This example asks at which biaxial strain in the (100) plane the band gap of ScAlGa2O6 (Cm) equals 3.651 eV, to within 0.007 eV. We answer it by calculations in VASP 6.6.1 with LAK. Before these calculations, the structures had been relaxed with another method, PBE. Calculations are available only at the following settings: -1.5, -0.75, 0, +0.75 and +1.5 %.

Our starting point is 0 %, which gives 3.587 eV. This is too low, and a single run does not show which way to go. So a second run is made at +1.5 %. It gives 3.466 eV. If we draw a straight line through the last two results, it meets the target near −0.79 %. We run at −0.75 %, the closest setting available, and obtain 3.636 eV. We are closer now, though not yet there, so we go on in the same direction to −1.5 %. This gives 3.672 eV. The results for −1.5 % and −0.75 % enclose the target of 3.651 eV. These two settings are neighbours, so there is nothing in between to try, and neither result lies within the tolerance. The closest result is the one for −0.75 %, namely 3.636 eV. On a straight line between the two, the target corresponds to roughly −1.06 %.

The runs described above are set out in the next table, in the same order in which they were carried out.

| strain (%) | band gap (eV) |
|---|---|
| 0 | 3.587 |
| 1.5 | 3.466 |
| −0.75 | 3.636 |
| −1.5 | 3.672 |